### A search over the share of Zn replaced by Cd for a chosen lattice parameter a of ZnS (zinc blende)

At which share of Zn replaced by Cd does the lattice parameter a of ZnS (zinc blende) reach 5.60 Å, within 0.02 Å? We answer this with a series of PBEsol calculations in VASP. Only the settings 0, 25, 50, 75 and 100 % were available for the calculations, and any answer must be drawn from them.

The search opens with a run at 100 %, which gives 5.83 Å. With the first run at a limit of the range and its value too high, the search could move in one direction only. It turned next to 50 %, and the result was 5.59 Å. That is close enough to the target of 5.60 Å, and the search is complete after two runs. By interpolation between the runs, the setting for exactly 5.60 Å is about 52.1 %.